This section finds the pressure that gives MoS2 (P6_3/mmc) a minimum direct gap of 2.25 eV, within 0.01 eV. All runs used HSE06@PBE as implemented in GPAW. The structures used here had been relaxed with PBE+D3(BJ). Only 0, 1.5, 3 and 4.5 GPa are available as settings for the runs.

At 0 GPa, the result is 2.21 eV. Since the first run used an extreme setting and came out too low, the search could only continue in one direction. 1.5 GPa was next and gave 2.25 eV. This is within the tolerance, and the search ends.